The search seeks, among 12 crystals that contain gallium, one with a longitudinal speed of sound of 3.547 km/s to within 0.100 km/s, calculating each candidate in turn with PET-MAD-S 1.6 in UPET.

Each candidate's mean atomic mass, known in advance, is given below.

```json
[
  {"candidate": "Al3Ga3AsP5", "structure": "P3m1", "mean atomic mass (u)": 43.33},
  {"candidate": "GaInP2", "structure": "P3m1", "mean atomic mass (u)": 61.62},
  {"candidate": "Y2GaBSb4", "structure": "Pm", "mean atomic mass (u)": 93.17},
  {"candidate": "AlGaIn2SbAs3", "structure": "Pmm2", "mean atomic mass (u)": 84.11},
  {"candidate": "GaB6Sb2As5", "structure": "R3m", "mean atomic mass (u)": 53.77},
  {"candidate": "Sc3Al3Ga2N8", "structure": "P3m1", "mean atomic mass (u)": 29.21},
  {"candidate": "Ga5BAs2N4", "structure": "P3m1", "mean atomic mass (u)": 47.11},
  {"candidate": "Ga5As4P", "structure": "Imm2", "mean atomic mass (u)": 67.93},
  {"candidate": "GaInS3", "structure": "R-3", "mean atomic mass (u)": 56.14},
  {"candidate": "Cs2LiGaH6", "structure": "P-3m1", "mean atomic mass (u)": 34.85},
  {"candidate": "Al3Ga2AsP4", "structure": "R3m", "mean atomic mass (u)": 41.92},
  {"candidate": "GaInBiAs", "structure": "P-4m2", "mean atomic mass (u)": 117.11}
]
```

For crystals that contain gallium, earlier results indicate that the longitudinal speed of sound mostly falls as the mean atomic mass rises: a higher mean atomic mass usually means a lower longitudinal speed of sound. This informs the selection.

1. The first calculation, of AlGaIn2SbAs3, yields 4.321 km/s.
2. Too high, so the search turns to a higher mean atomic mass, choosing Y2GaBSb4 (93.17 u), which gives 4.191 km/s.
3. The value is too high. GaInBiAs is calculated next, because its mean atomic mass of 117.11 u is higher. The result is 3.502 km/s.

It is thus the crystal sought, found after three runs.